The goal is a density of 6.38 g/cm³, within 0.20 g/cm³, among 13 crystals that contain niobium. We calculate candidates one by one with PBE in VASP. For each candidate we already know the mean atomic mass, as listed below.

\begin{tabular}{lr}
\hline
candidate & mean atomic mass (u) \\
\hline
Ta3NbCo8 (R3m) & 92.27 \\
TiTa2NbO8 (Cmm2) & 52.56 \\
Nb5Ga13 (Cmmm) & 76.16 \\
Sc2TaNbAgAu (Cm) & 111.43 \\
HfNb4C2N3 (R-3m) & 61.62 \\
Ta6NbSbN8O8 (P1) & 64.18 \\
HfNbSi2 (Pmmn) & 81.89 \\
Nb3Co2NiRu6 (Pmm2) & 88.47 \\
Hf2TiNbO8 (P-4m2) & 52.15 \\
Ti2TaNbSi8 (Pmm2) & 49.52 \\
TaNbMo2P4 (P3m1) & 73.71 \\
TaNbN2 (P-62m) & 75.47 \\
HfNbO4 (P2\_1/m) & 55.90 \\
\hline
\end{tabular}

We choose candidates using a trend from earlier results for crystals that contain niobium: where the mean atomic mass is higher, the density is mostly higher. The first candidate is TaNbN2, and its density comes out as 11.46 g/cm³. Since the value is too high, we try Hf2TiNbO8, which has a lower mean atomic mass (52.15 u). It gives 7.99 g/cm³. We need a lower result, so we take Ti2TaNbSi8, with a lower mean atomic mass of 49.52 u. The calculation gives 5.59 g/cm³. The search ends here without a match. The results so far and the search rule place the wanted crystal at a mean atomic mass between 49.52 u and 52.15 u, but none of the untried candidates falls in that range. The closest result is that of Ti2TaNbSi8, at 5.59 g/cm³.